## Search over biaxial strain in the (001) plane for a wanted volume per atom of Zn3P2 (P4_2/nmc)

For Zn3P2 (P4_2/nmc), the biaxial strain in the (001) plane was sought at which the volume per atom equals 18.067 Å³, within 0.030 Å³. The answer was obtained from r2SCAN calculations in VASP. Only -3, -2, -1 and 0 % are available as settings for these runs.

The first run, at 0 %, gave 18.241 Å³. So far the value is too high. The next setting, -1 %, was picked on the side indicated by the fact that stretching a crystal usually gives it more volume, and it gave 18.071 Å³. The target of 18.067 Å³ is met within the tolerance, so no further runs were needed.